We looked for a crystal among 9 crystals that contain barium whose band gap is 2.106 eV, with a tolerance of 0.100 eV. Each candidate was calculated in turn with MS2 in VASP 6.6.1. We did not relax the structures in this step. They had already been relaxed with PBE.

We already have the mean atomic mass for all candidates. It is given in the following table.

| candidate | mean atomic mass (u) |
|---|---|
| Ba2TaFeO6 (P4/mmm) | 60.7 |
| BaPd2AsP (P4mm) | 91.2 |
| BaSnO3 (cubic perovskite) | 60.8 |
| BaZrO3 (cubic perovskite) | 55.3 |
| Ba2As2O5 (P2_1/c) | 56.1 |
| BaO2 (I4/mmm) | 56.4 |
| BaAl2PbO6 (R32) | 49.4 |
| Ba2TaAlO6 (P4/mmm) | 57.9 |
| BaPd2As2 (C2/m) | 100.0 |

Among crystals that contain barium, earlier results show that a smaller band gap is mostly found where the mean atomic mass is higher. This guided our choice.

First we calculated Ba2As2O5: 3.311 eV. Since this is too high, the next candidate should have a higher mean atomic mass. We chose BaSnO3 (60.8 u) and got 0.805 eV. A linear estimate based on the last two results gives a mean atomic mass of about 58.4 u. Of the remaining crystals, Ba2TaAlO6 is closest at 57.9 u, and its result is 1.035 eV. The value is below the target, so we picked BaO2, which has a lower mean atomic mass (56.4 u). Its result is 2.660 eV. We made four runs in total and did not find the crystal we were after. From what we have seen so far, and following the rule that guided the search, its mean atomic mass should be somewhere between 56.4 u and 57.9 u. Unfortunately, no candidate we have not tried yet lies between those two values. The best we managed was 2.660 eV, for BaO2.